We want to find the strain along [100] under uniaxial stress that brings the minimum direct gap of Ge4TeSeS2 (Pm) to 0.80 eV, within 0.01 eV. The minimum direct gap is calculated with rev-vdW-DF2, using Quantum ESPRESSO 7.5. Only the settings -2, -1, 0, +1 and +2 % can be used for the calculations.

At 0 %, the first calculation gives 0.74 eV.

This is too low, and one run alone does not show which way to go, so a second run is made at -1 %. It gives 0.70 eV.

The value moved away from the target, so the search continues on the other side, at +1 %. It gives 0.80 eV.

That is within the accepted range of the target, so the search finishes here.

A complete record of the runs, kept in the order in which they were made, is given below.

| strain (%) | minimum direct gap (eV) |
|---|---|
| 0 | 0.74 |
| -1 | 0.70 |
| 1 | 0.80 |